We look for the pressure that gives Zr2TiVSi4 (Pmmm) a density of 5.217 g/cm³, within 0.010 g/cm³, using PBE calculations in VASP 6.6.1. The available runs cover 0, 2.5, 5 and 7.5 GPa and nothing in between.

Starting from 0 GPa, the calculation gives 5.120 g/cm³. So far the result is too low, and pressure raises the density. That points the search toward 2.5 GPa, where the value becomes 5.221 g/cm³. This lies close enough to the target to end the search. To hit 5.217 g/cm³ exactly, interpolation between the runs suggests a setting of about 2.40 GPa.